Searching among crystals that contain gallium for a prescribed shear modulus

Calculations with PET-OMAD-S+D3(BJ) in UPET are performed on one candidate at a time to find which of 15 crystals that contain gallium has a shear modulus of 78 GPa, within 3 GPa. For each candidate, the formation energy obtained in earlier calculations is given in the table below.

```
candidate     structure  formation energy (eV/atom)
Al5GaP4N2            Cm                      -0.588
Ga2In2SbAsP2         Cm                      -0.116
GaB2Sb2As          Imm2                       0.174
YScGa2N4           R-3m                      -1.134
Y2ScGaN4           P2/m                      -1.537
Al2Ga3InN6           Cm                      -0.832
GaIn2Sb3           Imm2                      -0.009
Ga3SbAsP           Imm2                      -0.202
Al2GaSb2As        I-4m2                      -0.128
Al2Ga3As2P3         R3m                      -0.371
ScGa2In3As6          Cm                      -0.244
GaInSb2            Ima2                      -0.012
AlGa7As5P3           Cm                      -0.314
AlGaIn4N6            Pc                      -0.335
Al3GaSb2As2          Pm                      -0.178
```

Earlier results indicate that, within crystals that contain gallium, the shear modulus mostly falls as the formation energy rises: those with a higher formation energy have a lower shear modulus. The search was directed on this basis. A value of 58 GPa is found for the first candidate, GaB2Sb2As. This result is too low, so a crystal with a lower formation energy is taken next: Al3GaSb2As2, with a formation energy of -0.178 eV/atom. It gives 32 GPa. The rule of thumb is not borne out by Al3GaSb2As2, whose result lies further from the target. Factors other than the formation energy are evidently involved, and further candidates are calculated. To raise the result, a crystal with a lower formation energy is selected: YScGa2N4 (-1.134 eV/atom). Its calculation yields 78 GPa. The target of 78 GPa is reached within the tolerance, and the search was completed after three runs with this crystal.